## Screening crystals of three elements for a target net spin moment per atom

The goal is a net spin moment per atom of 0.363 μB, within 0.060 μB. We test 11 crystals of three elements one by one, using HSE12 in the unnamed plane-wave code. The mean nearest-neighbour distance of the candidates, from earlier calculations, is listed below.

| candidate | mean nearest-neighbour distance (Å) |
|---|---|
| CoNiPt2 (P4/mmm) | 2.654 |
| TiAlAg2 (P4/mmm) | 2.797 |
| TiAlCu2 (P4/mmm) | 2.596 |
| Fe2PtPb (F-43m) | 2.758 |
| Fe2PtSn (F-43m) | 2.705 |
| Mg2VO3 (C2/m) | 2.089 |
| GaFe2Pt (F-43m) | 2.604 |
| Fe2PtSi (F-43m) | 2.556 |
| Ti3WO8 (Immm) | 1.941 |
| Al2CoPd6 (Cm) | 2.543 |
| Ir3WO8 (Immm) | 1.933 |

Among crystals of three elements, those with a larger mean nearest-neighbour distance mostly have a larger net spin moment per atom, according to earlier results. The search uses this trend.

A first calculation, for Ti3WO8, gives 0.167 μB. Since the value is too low, we try Al2CoPd6. Its mean nearest-neighbour distance of 2.543 Å is larger. The result is 0.317 μB. The target is met by Al2CoPd6, at 0.317 μB. In total, we made two runs.